Target: a volume per atom of 10.05 Å³ for SnSiO4 (Cmmm), within 0.02 Å³, reached by adjusting the biaxial strain in the (001) plane. Each run is a PBEsol calculation in GPAW. Runs can be performed at the following settings only: 0, +0.8, +1.6 and +2.4 %.

At 0 %, the first result is 9.95 Å³. So far the result is too low. It is known that stretching a crystal usually gives it more volume. The next setting was therefore +1.6 %, which gave 10.17 Å³. A straight line through the last two runs reaches the target at about +0.73 %. The nearest available setting, +0.8 %, gives 10.06 Å³. With this, the target of 10.05 Å³ is matched within the tolerance. The search ends here.